Task: find, among 14 crystals of three elements, a crystal whose elastic constant C13 is 73 GPa (tolerance 6 GPa). Method: PET-OMat-S, program: UPET, one candidate per run.

From earlier calculations, the volume per atom of every candidate is known. The values are:

| candidate | structure | volume per atom (Å³) |
|---|---|---|
| NiCu2Ag | P4/mmm | 13.0 |
| CoAg2Sn | P4/nmm | 17.0 |
| MgMnAs2 | R3m | 24.0 |
| EuMnO2 | R-3m | 13.9 |
| Sc5NiAg4 | P4/mmm | 19.4 |
| NiCuIr | P3m1 | 12.7 |
| Sr2Cd5Pt5 | P-6m2 | 21.8 |
| MgHgTe2 | I-42d | 35.6 |
| InAgS2 | R-3m | 20.3 |
| Ta3Nb4Ru7 | P4mm | 16.2 |
| Hf4VN5 | R-3m | 11.2 |
| Al2GaAs3 | P3m1 | 23.6 |
| Na6SeS2 | I4/mmm | 24.7 |
| Sn6SbAs3 | R-3m | 32.7 |

The choice is guided by earlier results for crystals of three elements: in these, a larger volume per atom mostly comes with a lower elastic constant C13.

The first candidate is Na6SeS2. Its elastic constant C13 comes out at 14 GPa. Too low, so a smaller volume per atom is chosen: Ta3Nb4Ru7, at 16.2 Å³. Result: 183 GPa. Fitting a straight line to the last two results gives a volume per atom of roughly 21.7 Å³. Of those left, Sr2Cd5Pt5 (21.8 Å³) is nearest, and its value is 61 GPa. A straight line through the last two results puts the target at a volume per atom of about 21.2 Å³. Of the remaining candidates, InAgS2 comes nearest (20.3 Å³). It gives 48 GPa. The result for InAgS2 moved away from the target, against the rule of thumb. The volume per atom is therefore not all that counts. The search continues. Since the value is below the target, we move to a smaller volume per atom and take CoAg2Sn, whose volume per atom is 17.0 Å³. The result is 83 GPa. From the last two results, a straight line places the target near a volume per atom of 17.9 Å³. Nearest among those left: Sc5NiAg4 (19.4 Å³). Result: 73 GPa. The result is within the tolerance, so this is the crystal that was looked for.